**LaIr3Ge2 (P6/mmm): solving for the strain along [1-100] under uniaxial stress that yields a given volume per atom**

Goal of this workflow: a volume per atom of 17.69 Å³ (within 0.02 Å³) for LaIr3Ge2 (P6/mmm), reached by adjusting the strain along [1-100] under uniaxial stress. Each run is a PBEsol calculation in the unnamed plane-wave code. You can choose from -1.5, 0, +1.5 and +3 %. Other settings cannot be run.

At 0 %, the first calculation comes out at 17.41 Å³. So far the value is too low, and stretching a crystal usually gives it more volume. That points to +3 % as the next setting, and it gives 17.70 Å³. This meets the target within the tolerance. The search took two runs in total.